Which of 10 crystals that contain magnesium has a band gap of 2.67 eV, within 0.10 eV? The band gap is calculated for one candidate at a time, with PBEsol in FLEUR. The calculations use structures that had previously been relaxed with r2SCAN.

The candidates and their known mean atomic mass are as follows.

| candidate | structure | mean atomic mass (u) |
|---|---|---|
| MgGaIn2 | I-4m2 | 80.9 |
| MgPb2TeO6 | Fm-3m | 66.2 |
| MgCo6Sn6 | P6/mmm | 83.9 |
| MgBeSe2 | P-4m2 | 47.8 |
| MgZnO2 | C2/m | 30.4 |
| MgRh | CsCl type | 63.6 |
| Mg2Zn3TeS4 | R3m | 50.1 |
| MgZr | R-3m | 57.8 |
| Mg2ZrPbO6 | Fm-3m | 44.3 |
| MgTiO3 | R-3 | 24.0 |

Earlier results for crystals that contain magnesium show that those with a higher mean atomic mass mostly have a smaller band gap. This guides the choice of the next candidate.

For MgCo6Sn6, taken first, the result is 0.00 eV. Too low. We move to a lower mean atomic mass and take MgBeSe2, whose mean atomic mass is 47.8 u. The result is 2.70 eV. This agrees with the target of 2.67 eV within the tolerance, which identifies the crystal sought after two runs.